### Tuning the electron affinity of AlN (zinc blende) through the thickness of a film with (110) faces

Using GPAW with HSE06@PBE, we search for the thickness of a film with (110) faces at which the electron affinity of AlN (zinc blende) equals 2.49 eV to within 0.01 eV. All structures had first been relaxed with r2SCAN, and the calculations were then done on those structures. For this question, results are available only for 6.2, 10.8, 15.5 and 20.1 Å.

Our starting point is 6.2 Å. There the result is 2.85 eV. Too high at the first, end-of-range setting. That leaves settings on one side only. The next, 15.5 Å, gives 2.50 eV. The result is within the tolerance of the target value, so no further runs are needed. In total the search took two runs.